## A search for minimum direct gap among crystals that contain aluminium

Here we search 9 crystals that contain aluminium for a minimum direct gap of 0.53 eV, to within 0.10 eV. Each candidate is calculated in turn with revPBE, using GPAW. The structures used here had been relaxed beforehand with a different method, PBEsol.

Already known for all candidates is the mean atomic mass, listed below.

| candidate | structure | mean atomic mass (u) |
|---|---|---|
| AlGa2InAs4 | Cm | 72.62 |
| AlPO4 | I-4 | 20.33 |
| Sc2AlInO6 | P-6m2 | 32.77 |
| AlBiO3 | R3m | 56.79 |
| Al3As2P | P6_3mc | 43.63 |
| AlN | zinc blende | 20.49 |
| Al6Sb2AsP3 | Pm | 47.77 |
| Al3Ga2AsP4 | Cm | 41.92 |
| Al2SbP | P3m1 | 51.67 |

The choice is guided by a trend seen earlier for crystals that contain aluminium: those with a higher mean atomic mass tend to have a smaller minimum direct gap.

1. We start with Al3As2P. Its minimum direct gap comes out at 1.91 eV.
2. Above target. Next is AlBiO3, chosen for its higher mean atomic mass (56.79 u), and it gives 2.97 eV.
3. The value for AlBiO3 drifted away from the target despite its mean atomic mass. So mean atomic mass is not all that matters, and the search carries on. With the result too high, AlGa2InAs4 is chosen for its higher mean atomic mass of 72.62 u. It yields 0.54 eV.

This is the crystal we were looking for, found after three runs.